I sought the biaxial strain in the (0001) plane at which the volume per atom of In4SnC2 (R3m) comes to 22.722 Å³ with a tolerance of 0.070 Å³, running rev-vdW-DF2 calculations in VASP 6.6.1 at several settings. The available data are limited to the settings 0, +1.5, +3 and +4.5 %.

The first run, at 0 %, gives 21.764 Å³.

It is known that stretching a crystal usually gives it more volume. With the current value too low, this points me towards +3 %, where the result is 22.688 Å³.

This meets the target of 22.722 Å³ within the tolerance, which concludes the search.